This section describes a search among 10 crystals of space group Pmm2 for an estimated Vickers hardness of 3.60 GPa (tolerance 0.10 GPa). Candidates were calculated sequentially with PET-OMat-S in UPET. The table below gives the mean nearest-neighbour distance of each candidate, taken from earlier calculations.

| candidate | mean nearest-neighbour distance (Å) |
|---|---|
| Al4In4Sb5As3 | 2.659 |
| Al5GaAsP5 | 2.390 |
| Al5GaAs5P | 2.450 |
| Al4SbAsP2 | 2.453 |
| Al4SbAs3 | 2.510 |
| GaBSbAs | 2.306 |
| AlIn5As6 | 2.611 |
| AlGaPN | 2.083 |
| AlGa2InSb4 | 2.717 |
| Ga3InSbP3 | 2.458 |

Previous results for crystals of space group Pmm2 show a general tendency for the estimated Vickers hardness to be lower when the mean nearest-neighbour distance is larger, and candidates were chosen with this in mind.

We began with Al5GaAsP5, obtaining an estimated Vickers hardness of 6.94 GPa. This is too high, so a crystal with a larger mean nearest-neighbour distance was chosen next: AlGa2InSb4, with a mean nearest-neighbour distance of 2.717 Å. It gives 3.63 GPa. The search thus ends with this crystal, whose value agrees with the target of 3.60 GPa within the tolerance.